For TaNb2N3 (P-3m1), I look for the pressure that brings the density to 10.47 g/cm³, with a tolerance of 0.02 g/cm³. Each run is a PBE calculation in VASP. I can only run the calculation at the following settings: 0, 2.5, 5, 7.5 and 10 GPa.

The first run, at 5 GPa, gives 10.64 g/cm³.

My result is too high at this point. Since pressure raises the density, the next setting should be 2.5 GPa. It gives 10.56 g/cm³.

If I draw a straight line through the last two results, it meets the target near −0.3 GPa. I run the closest available setting, 0 GPa, and obtain 10.47 g/cm³.

This result lies within the tolerance of the target value, so no further run is needed.

I collect every run described above in the following table, in the order in which they were made.

| pressure (GPa) | density (g/cm³) |
|---|---|
| 5 | 10.64 |
| 2.5 | 10.56 |
| 0 | 10.47 |